We ask at which biaxial strain in the (001) plane the volume per atom of ScInN2 (P-4m2) reaches 14.718 Å³, within 0.008 Å³, and answer this with calculations using PBEsol in Quantum ESPRESSO. Only the settings -1, -0.5, 0, +0.5 and +1 % enter the calculations, so the answer must come from among them.

The search starts at 0 %, where the result is 14.754 Å³. The current result is too high, and stretching a crystal usually gives it more volume. The next run therefore uses −0.5 % and yields 14.714 Å³.

The search ends at −0.5 %, where 14.714 Å³ meets the target after two runs. Interpolating between the runs, we expect exactly 14.718 Å³ at about −0.450 %.